For Si3Ge3N8 (Pm), the share of Ge replaced by Zr is sought at which the refractive index equals 2.241 to within 0.020. The runs use PBEsol in the unnamed code. Calculations can be done at 0, 33.3, 66.7 and 100 % and at no other setting.

A first calculation at 100 % yields 2.485. A value that is too high at the outermost setting leaves a single direction open. The search therefore continues with 33.3 % and obtains 2.294. A linear estimate from the last two runs puts the target at about 15 %. The nearest available setting, 0 %, gives 2.170. The search ends without a setting within the tolerance. Between 0 % and 33.3 %, which are adjacent, the result crosses 2.241, and 33.3 % comes closest with 2.294. Interpolating linearly between them gives roughly 19 %.